We vary the pressure for B2PN (C2/m). The goal is a minimum direct gap of 1.191 eV, within 0.010 eV. The calculations use r2SCAN in VASP. These calculations start from structures relaxed with PBE+D3(BJ). The calculations can be done only at 0, 0.5, 1 and 1.5 GPa.

The first run is at 0 GPa. It gives 1.337 eV. The first run used the setting at one end of the range, and its result was too high. Only settings on one side of it are left. The next run uses 1 GPa. It gives 1.190 eV. The value lies within the tolerance. We stop after two runs. Interpolation gives a finer answer. Exactly 1.191 eV would need about 0.993 GPa.